Calculations with PBEsol in VASP were used to determine at which pressure the effective hole mass of CaF2 (fluorite) comes to 1.650 mₑ, within 0.010 mₑ. Runs are available at 0, 5, 10 and 20 GPa and at no other settings, which means the setting in question can only be one of these.

The first run, at 10 GPa, gives 1.750 mₑ.

Being too high, this value calls for a second run to settle the direction, made at 0 GPa and giving 1.901 mₑ.

A straight line through the last two runs reaches the target at about 16.6 GPa, so the nearest available setting, 20 GPa, is taken next and gives 1.649 mₑ.

That is close enough to 1.650 mₑ to fall within the tolerance, and no further runs were needed.